## Finding the biaxial strain in the (010) plane that gives CuSe2O5 (C2/c) the wanted density

Using SevenNet-0+D3(BJ) in SevenNet 0.13.0, I search for the biaxial strain in the (010) plane at which the density of CuSe2O5 (C2/c) equals 4.554 g/cm³, within 0.008 g/cm³. The settings at which I am able to carry out runs are -1.5, -0.75, 0, +0.75 and +1.5 %.

At −1.5 % the calculation gives 4.710 g/cm³. My result is too high at this point. Since stretching a crystal usually lowers its density, the next setting should be −0.75 %. It gives 4.675 g/cm³.

The linear estimate from the last two runs puts the target at about +1.84 %. The nearest setting I can use is +1.5 %, and there I get 4.559 g/cm³. The run at +1.5 % gives 4.559 g/cm³ and so meets the target. I stop here.